### PbS (rock salt): finding the pressure that gives the wanted mean nearest-neighbour distance

Our target is a mean nearest-neighbour distance of 2.863 Å for PbS (rock salt), within 0.003 Å. We vary the pressure and calculate each setting with LDA in GPAW. At present the workflow accepts just the settings 0, 1, 2, 3 and 4 GPa.

The first run, at 0 GPa, gives 2.917 Å. The current value is too high, and pressure usually brings the atoms closer together. The next run therefore uses 1 GPa and returns 2.902 Å.

A straight line through the last two runs reaches the target at about 3.6 GPa. The nearest available setting is 4 GPa, and it gives 2.864 Å. This is within the tolerance, so the search ends.

The next table summarizes all runs described above, in the order in which we carried them out.

| pressure (GPa) | mean nearest-neighbour distance (Å) |
|---|---|
| 0 | 2.917 |
| 1 | 2.902 |
| 4 | 2.864 |